### Finding the right biaxial strain in the (001) plane for the volume per atom of Y2ZnPt (P4/mmm)

In this part we want to find the biaxial strain in the (001) plane at which the volume per atom of Y2ZnPt (P4/mmm) reaches 22.09 Å³, within 0.02 Å³. To answer this we ran calculations with PBE in the unnamed code. The calculations could be done at -0.5, 0, +0.5 and +1 % only.

At 0 %, the result is 22.19 Å³.
Our current value is too high. From physics we expect that stretching a crystal usually gives it more volume. Following that, we chose -0.5 %, and it gave 22.09 Å³.
That is within the tolerance, so the search stops here.